At which strain along [100] under uniaxial stress does the minimum direct gap of SiO2 (rutile) come to 5.43 eV, within 0.01 eV? This is answered with calculations in FLEUR, using PBE. Before these calculations, the structures were relaxed with another method. That method was PBEsol. The available settings are limited to -1, 0, +1 and +2 %.

The search starts at +1 %. The result is 5.46 eV. The result is above the target. A single run gives no direction. So a second run follows at −1 %, and it gives 5.57 eV. The last two runs define a straight line. That line meets the target at about +1.5 %. The next run is at the nearest available setting, +2 %, and gives 5.43 eV. This is within the tolerance of the target. The search stops here.